Our question concerns Cd2HgO3 (R-3m): what share of Cd replaced by Zn brings its lattice parameter c to 26.1018 Å, give or take 0.0700 Å? To find out, we run MACE-MPA-0 calculations in MACE 0.3.16. You are limited to the settings 0, 25, 75 and 100 %, and no runs can be made at values in between.

The first calculation, at 0 %, yields 27.1209 Å.

Since the first run already sat at an end of the range and came out too high, the search can only move the other way. 75 % gives 26.0822 Å. This result is within the tolerance, which completes the search.